Locating a target maximum zone-centre phonon frequency without LO shift for Al2CdSnO6 (P-3m1) by varying the biaxial strain in the (0001) plane

We seek the biaxial strain in the (0001) plane at which Al2CdSnO6 (P-3m1) attains a maximum zone-centre phonon frequency without LO shift of 915.8 cm⁻¹, within 2.0 cm⁻¹, using r2SCAN+D3(BJ) calculations in VASP 6.6.1. Calculations are, however, available only at -1.5, -0.75, 0, +0.75 and +1.5 %, so the answer must be drawn from these settings alone.

At 0 %, the calculation yields 926.8 cm⁻¹. This is too high, and a single run does not show in which direction to proceed, so a second run is made at +1.5 %. It gives 905.3 cm⁻¹. A linear estimate from the last two points places the target near +0.77 %, so the next run is at +0.75 %, the closest setting available. It gives 915.8 cm⁻¹. The target of 915.8 cm⁻¹ is reached at +0.75 %, with a value of 915.8 cm⁻¹, after three runs.